This section searches for the biaxial strain in the (001) plane that gives Au2PbP2 (Cmcm) an in-plane stress of -2.816 GPa, with a tolerance of 0.300 GPa. All runs use PBEsol, as implemented in VASP 6.6.1. Calculations are available only at -1.5, -0.75, +0.75 and +1.5 %.

The search begins at +1.5 %, with a result of 2.560 GPa. The value so far is too high. Since more stretching needs more tensile stress, the next setting is -0.75 %, which gives -1.389 GPa. A straight line through the two latest runs meets the target at roughly -1.56 %. The next run is therefore at -1.5 %, the nearest available setting, giving -2.869 GPa. With this result inside the tolerance, the search is complete after three runs.